### Search over biaxial strain in the (0001) plane for a target volume per atom in TaWMo2C4 (P3m1)

At which biaxial strain in the (0001) plane does the volume per atom of TaWMo2C4 (P3m1) reach 10.63 Å³, within 0.03 Å³? Calculations with PBEsol in Quantum ESPRESSO 7.5 answer this question. Runs are restricted to -1, 0, +1 and +2 %, and no intermediate settings can be computed.

Starting at 0 %, the calculation yields 10.46 Å³. So far the value is too low. Since stretching a crystal usually gives it more volume, the next setting lies on the side that corrects this, and +2 % gives 10.81 Å³.

Drawing a straight line through the last two results puts the target near +1.0 %, so the next run is at +1 %. It gives 10.64 Å³. The target of 10.63 Å³ is met within the tolerance, and no further runs are needed.